## A search through crystals of space group Pm for a wanted value of formation energy

Calculations with PBEsol in VASP 6.6.1, one candidate at a time, are used to find which of 12 crystals of space group Pm has a formation energy of −2.3172 eV/atom, within 0.0800 eV/atom.

We already know the mean atomic mass of all candidates:

```
candidate,mean atomic mass (u)
CoNi2PtSi2Ge2,71.60
Sc2GaN3,33.61
AlGa2InSbAs3,78.47
In2Ni3Ag3,91.17
Ti2SnPb3O9,65.34
ZrHf3Si2N2,88.86
ZrHfPd2Si4,74.36
GdYH2O4,39.02
TaNbW2O8,64.13
HfTiNb4Mn2P4,69.31
Cd3HgSeS3,89.12
BaSrVSbO6,49.36
```

Among crystals of space group Pm, a higher mean atomic mass mostly goes with a higher formation energy, according to earlier results. This helps us choose the next candidate.

For the first candidate, Cd3HgSeS3, we obtain a formation energy of −0.4956 eV/atom.

This is too high, so we turn to a crystal with a lower mean atomic mass: BaSrVSbO6, with 49.36 u. It gives −2.3270 eV/atom.

We have found the crystal we were looking for, which ends the search.